This search covers 15 crystals that contain germanium. The target is a maximum instantaneous d-shell moment of 2.3 μB, within 0.1 μB. PBEsol+DMFT calculations in w2dynamics 1.1.5 on the bands of Quantum ESPRESSO 7.5 are run for one candidate at a time. The atomic positions and cell shapes were taken from a prior r2SCAN relaxation. The calculations assume a paramagnet at 600 K. Earlier calculations give the maximum lasting d-shell moment for every candidate. The following table lists them.

```
candidate,max. lasting moment of a d shell (μB)
Ru2SiGe (P2_1),0.0
Ti2NbSi4Ge2 (C222),0.1
Sc2Ga4FeGe2 (I4/mmm),0.2
MoGe2 (P6_222),0.1
Cr3Ge (P6_3/mmc),0.3
Fe4Co2SiGe (P-4m2),2.5
Ti2SiGe (Cmmm),0.1
Ru4SiGe (P4/mmm),0.2
CrCoGe (P6_3/mmc),2.9
FeGePb (Ima2),1.8
Ti2VSi4Ge2 (C222),0.1
MnCd2Re5Ge4 (Cmmm),3.1
Ti2MoSi4Ge2 (C222),0.1
TaMoSi2Ge2 (Amm2),0.1
CoGe2 (rutile),0.2
```

For crystals that contain germanium, earlier results link the maximum lasting d-shell moment and the maximum instantaneous d-shell moment. Where the maximum lasting d-shell moment is larger, the maximum instantaneous d-shell moment is mostly larger. This guides the selection.

The search begins with MoGe2, which gives a maximum instantaneous d-shell moment of 1.7 μB. This is too low. A crystal with a larger maximum lasting d-shell moment is next: FeGePb, with 1.8 μB. It gives 2.3 μB. This crystal fulfils the target of 2.3 μB. The search is complete.